The task is to find which of 11 films that contain mercury has an electron affinity of 3.744 eV, within 0.050 eV. The electron affinity is calculated for one candidate at a time with PBE+D3(BJ) in CP2K. All calculations used geometries relaxed beforehand with PBEsol.

Values of band gap for each candidate, from earlier calculations, are listed below.

| candidate | crystal structure | film | band gap (eV) |
|---|---|---|---|
| HgZnTe2(11-20) | R3m | 8.9 Å | 1.138 |
| Hg5Te4Se(010) | Cm | 4.6 Å | 1.472 |
| K2HgO2(100) | I4/mmm | 3.9 Å | 1.830 |
| Hg2SeS(11-20) | P3m1 | 8.5 Å | 0.924 |
| Zn2HgSe3(100) | Imm2 | 4.1 Å | 1.874 |
| ZnCd3HgTe5(010) | Cm | 9.1 Å | 1.343 |
| ZnCdHgTe3(11-20) | P3m1 | 4.5 Å | 2.119 |
| Zn3HgS4(11-20) | P3m1 | 7.7 Å | 1.931 |
| Hg2TeSe(11-20) | P3m1 | 4.5 Å | 1.821 |
| Mg5Zn3Hg2O10(11-20) | – | 8 Å, Hg at the surface | 1.694 |
| Cd2HgSeS2(11-20) | P3m1 | 6.3 Å | 1.422 |

For films that contain mercury, earlier results indicate that a larger band gap mostly goes with a smaller electron affinity. The next candidate is chosen on this basis.

First run: Hg2SeS(11-20), with an electron affinity of 4.569 eV.

The result exceeds the target. The next candidate has a larger band gap: ZnCd3HgTe5(010) (1.343 eV), which gives 3.755 eV.

This crystal is the one sought, and the search ends.